The aim is to find, among 14 crystals with the Heusler structure, one whose minimum optical phonon frequency equals 60.51 cm⁻¹ within 5.00 cm⁻¹. Candidates are calculated one at a time with SevenNet-l3i5, using SevenNet 0.13.0.

Earlier calculations provide the mean nearest-neighbour distance of each candidate, listed as follows.

| candidate | mean nearest-neighbour distance (Å) |
|---|---|
| CoCu2Ru | 2.536 |
| VAlFe2 | 2.472 |
| NiCu2Bi | 2.716 |
| LiGa2Ni | 2.563 |
| LiGa2Pd | 2.683 |
| LiGa2Pt | 2.676 |
| Ni2WSn | 2.641 |
| TaFe2W | 2.629 |
| LiAg2Bi | 3.003 |
| FeRu2Sn | 2.676 |
| FeRu2Bi | 2.749 |
| VFeRu2 | 2.600 |
| LiAg2As | 2.822 |
| AuPt2Sn | 2.846 |

Earlier results for crystals with the Heusler structure link a larger mean nearest-neighbour distance to a lower minimum optical phonon frequency in most cases, and the candidates are chosen accordingly.

We start with LiGa2Pt, which gives 105.75 cm⁻¹. The value is too high. We therefore turn to AuPt2Sn, whose mean nearest-neighbour distance is larger at 2.846 Å, and obtain 91.36 cm⁻¹. To lower the result, we select LiAg2Bi, with a larger mean nearest-neighbour distance of 3.003 Å. Its value is 59.68 cm⁻¹. This matches the target of 60.51 cm⁻¹, so the search ends with this crystal.